We wanted to find the biaxial strain in its plane at which GeSe (single layer) had a minimum direct gap of 1.00 eV, give or take 0.02 eV. For that we ran PBEsol in GPAW 26.7.0. Only the settings -2, -1, 0, +1 and +2 % are admissible for the calculations.

We started at 0 % and got 0.86 eV. Since the result was too low and one run said nothing about the direction, the next run went at -1 %. It came out at 0.77 eV. Joining the last two results with a straight line pointed to about +1.6 % for the target. The run at +2 %, the nearest available setting, gave 1.03 eV. With the target caught between the runs at 0 % and +2 %, the next step was +1 %, between them. The result was 0.94 eV. We had bracketed 1.00 eV between the neighbouring settings +1 % and +2 %, but both results missed it by more than the tolerance. +2 % was the closer, with 1.03 eV. If we drew a straight line between the two, it met the target at around +1.7 %.